# Searching over the share of P replaced by Sb for a wanted lattice parameter a of AlBPN (P3m1)

Our goal is a lattice parameter a of 3.1601 Å for AlBPN (P3m1), within 0.0100 Å, and the setting we can change is the share of P replaced by Sb. We find it by running vdW-DF3-opt2 calculations in Quantum ESPRESSO. Before we look for an answer, keep in mind that calculations can only be run at a fixed set of settings, namely 0, 33.3, 66.7 and 100 %.

As a starting point we choose 33.3 %, and the calculation gives 3.2399 Å. We are too high so far. A single run does not show which way to go, so a second run at 100 % is needed. It gives 3.4193 Å.

A linear estimate from the last two runs puts the target at about 4 %. The nearest setting we can use is 0 %, which gives 3.1658 Å. This is close enough to the target of 3.1601 Å, so the search ends after three runs.